The question is which of 11 crystals of space group P3m1 reaches a minimum direct gap of 0.789 eV, with a tolerance of 0.050 eV. PBEsol+D3(BJ) calculations in Quantum ESPRESSO test one candidate at a time. The crystal structures were relaxed beforehand with PBEsol.

The known mean atomic masses of the candidates are listed below.

```
candidate   mean atomic mass (u)
Cd3SeS2                       80
InAlN2                        42
Zn3SeS2                       57
Al2GaIn3P6                    54
AlGaInAs3                     73
MgZnCd2S4                     55
Zn6TeSeS4                     61
Mg6TeSeS4                     40
ZnCdTeSe                      96
Zn2SeS                        60
Al6As5P                       47
```

Within crystals of space group P3m1, mean atomic mass and minimum direct gap mostly move in opposite directions in earlier results, with a higher mean atomic mass giving a smaller minimum direct gap. This guides which candidate comes next.

1. Calculated first, ZnCdTeSe gives a minimum direct gap of 0.649 eV.
2. That lies below the target. Choosing a lower mean atomic mass leads to AlGaInAs3, at 73 u, which gives 0.149 eV.
3. Contrary to the rule of thumb, AlGaInAs3 lands further from the target. Mean atomic mass alone does not decide the outcome, and the search continues. Since the value is too low, Al2GaIn3P6 follows, with its lower mean atomic mass of 54 u. The result is 0.808 eV.

This crystal is the one that was looked for, so the search ends here.